The question is which biaxial strain in the (11-20) plane gives Ta2W3CN4 (P-6m2) an in-plane stress of -16.90 GPa, within 2.00 GPa. It is answered by calculations with r2SCAN, carried out in VASP. Calculations are available only at the following settings: -2, -1, +1 and +2 %.

The first setting tried is +1 %, and the value there is 7.73 GPa.

Because more stretching needs more tensile stress, a value that is too high points the search towards -2 %, where the result is -16.25 GPa. That is close enough to -16.90 GPa, and no further runs are made. In total two runs were needed.